Sought here is the biaxial strain in the (10-10) plane at which GaInO3 (R32) attains a volume per atom of 11.553 Å³, within 0.010 Å³, as calculated with PBE in VASP. Runs are restricted to -2.25, -1.5, -0.75 and 0 %, and no intermediate settings can be computed.

A first run at 0 % results in 11.646 Å³. So far the value is too high. Since stretching a crystal usually gives it more volume, the next setting lies on the side that corrects this, and −1.5 % gives 11.454 Å³. The last two runs, joined by a straight line, point to about −0.73 %. Taking the nearest setting, −0.75 %, gives 11.549 Å³. With this, the search is complete after three runs.